For GaInS3 (Cmc2_1), the biaxial strain in the (010) plane giving a minimum direct gap of 2.838 eV, within 0.030 eV, is located through HSE06+D3 calculations in VASP. The answer must come from runs at -0.75, 0, +0.75 and +1.5 %, since these are the only settings that can be computed.

The search begins at +0.75 %, with a result of 2.921 eV.

The result exceeds the target. A second run at 0 %, to find the direction, gives 3.073 eV.

A linear estimate from the last two runs puts the target at about +1.16 %. The run at +1.5 %, the closest setting, gives 2.774 eV.

Look at +0.75 % and +1.5 %. No other setting lies between them. The target of 2.838 eV falls between their results. But both results miss the tolerance. So the search ends with +1.5 % as the closest, at 2.774 eV. Drawing a straight line between the two results gives about +1.17 %.

The following table summarizes each run in the sequence in which it was carried out.

```
strain (%),minimum direct gap (eV)
0.75,2.921
0,3.073
1.5,2.774
```